# Finding the right strain along [001] under uniaxial stress for the mean nearest-neighbour distance of VWN2 (Pmm2)

This search looks for the strain along [001] under uniaxial stress that gives VWN2 (Pmm2) a mean nearest-neighbour distance of 2.114 Å, within 0.001 Å. Each run is a calculation with LAK in VASP. Runs were possible at a fixed set of values, namely -2.4, -1.6, -0.8 and 0 %.

We start at 0 %. The result is 2.132 Å. A known effect guides the next step: stretching a crystal usually moves its atoms apart. The value so far is too high. So the search moves to −0.8 %. That run gives 2.128 Å. The step helped, but it fell short. We go further, to −1.6 %. There the value is 2.121 Å. The last two runs define a straight line. It hits the target at roughly −2.40 %. At −2.4 %, the nearest setting, the value is 2.114 Å. It lies within the tolerance of the target. No further run is needed.